# Finding the share of Pd replaced by Ta at which Pd (fcc) reaches a target lattice parameter a

The question is at what share of Pd replaced by Ta the lattice parameter a of Pd (fcc) equals 3.8820 Å, give or take 0.0004 Å. Each run is a PET-OMAD-S calculation in UPET 0.3.1. Calculations can be done at 0, 1.85, 3.7 and 6.25 % and at no other setting.

We start at 3.7 % and get 3.8787 Å. The value is below the target. To see which way the setting acts, we try 1.85 % and get 3.8763 Å. A linear estimate from the last two points puts the target near 6.2 %. We run the closest available setting, 6.25 %, and get 3.8819 Å. That matches 3.8820 Å within the tolerance, so no more runs are needed.

The table below lists every run so far, earliest first.

| share replaced (%) | a (Å) |
|---|---|
| 3.7 | 3.8787 |
| 1.85 | 3.8763 |
| 6.25 | 3.8819 |